# Screening crystals of two elements for a target minimum direct gap

To find a crystal among 12 crystals of two elements whose minimum direct gap equals 1.3 eV within 0.1 eV, we calculated the minimum direct gap candidate by candidate using revPBE in GPAW 26.7.0. The crystal structures used in these calculations had been relaxed beforehand with r2SCAN. For all candidates, the mean atomic mass is available in advance and is summarized below.

| candidate | structure | mean atomic mass (u) |
|---|---|---|
| Bi2O3 | R-3c | 93.2 |
| Sn3N4 | P6_3/m | 58.9 |
| NaS | P-62m | 27.5 |
| Si3Ge | Fmm2 | 39.2 |
| In2O3 | R-3c | 55.5 |
| NaS | P6_3/mmc | 27.5 |
| B2Te5 | I4/m | 94.2 |
| Cr2O3 | R-3c | 30.4 |
| Ga3Ru | P4_2/mnm | 77.6 |
| SiC | P3m1 | 20.0 |
| Tl3Ru | P4_2/mnm | 178.6 |
| In3Ru | P4_2/mnm | 111.4 |

For crystals of two elements, a higher mean atomic mass has mostly been found alongside a smaller minimum direct gap in earlier results, which informed the order in which candidates were examined.

1. The search started with B2Te5, whose minimum direct gap comes out as 1.1 eV.
2. This is below the target, so we turned to a crystal with a lower mean atomic mass, namely Ga3Ru (77.6 u), which gives 0.8 eV.
3. Contrary to the rule of thumb, the result for Ga3Ru moved away from the target, indicating that the mean atomic mass is not the sole factor, and the search continued with the remaining candidates. As the value lies below the target, the search continued with In2O3, which has a lower mean atomic mass of 55.5 u and gives 1.3 eV.

With agreement within the tolerance, this crystal is the one sought, found after three runs.